# Finding the biaxial strain in the (110) plane that gives InCuSe2 (I-42d) a target mean nearest-neighbour distance

The goal is a mean nearest-neighbour distance of 2.515 Å, within 0.001 Å, for InCuSe2 (I-42d), and the setting we vary is the biaxial strain in the (110) plane. All runs use PET-OMat-S in UPET 0.3.1. The calculations can only be carried out at 0, +0.8, +1.6 and +2.4 %, so the answer has to come from among these settings.

A first run at 0 % comes out at 2.496 Å. Our current value is too low. Physics points the way here: stretching a crystal usually moves its atoms apart. Following that, we moved to +1.6 % and obtained 2.508 Å. A linear estimate based on the last two runs suggests about +2.53 %, so the next run is at +2.4 %, which comes out at 2.515 Å. This meets the tolerance, and the search is finished.